# Finding the biaxial strain in the (001) plane that gives SiC3 (P-4m2) the right density

At what biaxial strain in the (001) plane does SiC3 (P-4m2) arrive at a density of 3.258 g/cm³, give or take 0.010 g/cm³? The search below answers this with PET-OMAD-S calculations in UPET. Runs are available at -2, -1, 0, +1 and +2 % and at no other settings.

The first run, at 0 %, gives 3.358 g/cm³.

It is known that stretching a crystal usually lowers its density. Since the value found so far is too high, the search shifts accordingly to +2 %, where the result is 3.254 g/cm³. With that, the target of 3.258 g/cm³ is met within the tolerance, and two runs turned out to be enough.